Which biaxial strain in the (001) plane brings the mean nearest-neighbour distance of TaAgO3 (cubic perovskite) to a set value?

At which biaxial strain in the (001) plane does the mean nearest-neighbour distance of TaAgO3 (cubic perovskite) reach 2.150 Å, within 0.001 Å? You answer this with PBEsol calculations in VASP. Only the settings 0, +1.5, +3 and +4.5 % are available for runs.

Run one uses +3 % and returns 2.160 Å. The current value is too high. From physics we know that stretching a crystal usually moves its atoms apart, so +1.5 % is the sensible next choice. It yields 2.150 Å. The value is within the tolerance, and the search ends after two runs.